Searching crystals that contain tin for a target band gap

Task: find which of 11 crystals that contain tin has a band gap of 4.61 eV within 0.20 eV, calculating the band gap with LAK in VASP 6.6.1 for one candidate at a time. The crystal structures were relaxed beforehand with PBEsol.

The mean atomic mass, already known, is listed for each candidate:

```
candidate               mean atomic mass (u)
PtSn4 (Ccce)                          133.98
TiNbSn2O6 (I4mm)                       47.42
Mg2SiSnN4 (I-4)                        31.43
Ti4GeSnO12 (C2)                        31.93
SnPb4S5 (I4/mmm)                      110.78
Ba4Zr2SnPbO12 (I4/mmm)                 62.48
LaGe2Sn2 (P-3m1)                      104.32
Mn3Fe3Sn2 (P-6m2)                      71.22
SnF2 (fluorite)                        52.24
Si3SnO8 (Immm)                         27.58
Sn4TeSe2S (Pmm2)                       99.06
```

The choice is guided by earlier results for crystals that contain tin: a higher mean atomic mass mostly means a smaller band gap. For SnPb4S5, tried first, the band gap comes out at 0.40 eV. The result is too low. Mg2SiSnN4, with the lower mean atomic mass of 31.43 u, follows and gives 3.00 eV. Below the target, so a lower mean atomic mass is needed: Si3SnO8, at 27.58 u, gives 4.72 eV. So this crystal is the one sought.